The task is to determine the pressure that brings the Fermi velocity of SiPbAsP (R3m) to 10.767 ×10⁵ m/s ± 0.030 ×10⁵ m/s, by calculations with LDA in SIESTA 5.4.2. Results can be obtained at 0, 2, 4 and 8 GPa, but not at intermediate settings.

At 0 GPa, the starting point, the result is 10.588 ×10⁵ m/s.

A value too low at the extreme setting leaves settings on one side only. Of these, 4 GPa comes next. Its result is 10.949 ×10⁵ m/s.

A straight line through the last two runs reaches the target at about 2.0 GPa. The nearest available setting is 2 GPa, which gives 10.771 ×10⁵ m/s.

This meets the tolerance. The search is complete.